At which biaxial strain in the (001) plane does the density of Si3GeO8 (Cmmm) come to 4.736 g/cm³, to within 0.020 g/cm³? This is answered here by PET-MAD-S 1.6 calculations using UPET. No settings other than -1.5, 0, +1.5 and +3 % are available for runs.

A first calculation is made at 0 %, with the result 4.831 g/cm³. A value that is too high has been obtained up to this point. Given that stretching a crystal usually lowers its density, the next run is made at +3 %. The result is 4.622 g/cm³. The last two runs, joined by a straight line, put the target at roughly +1.4 %. The run is made at +1.5 %, the nearest available setting, and gives 4.726 g/cm³. The result agrees with the target, 4.736 g/cm³, to within the tolerance. The search is therefore stopped.

All runs are summarised in the following table, in chronological order.

| strain (%) | density (g/cm³) |
|---|---|
| 0 | 4.831 |
| 3 | 4.622 |
| 1.5 | 4.726 |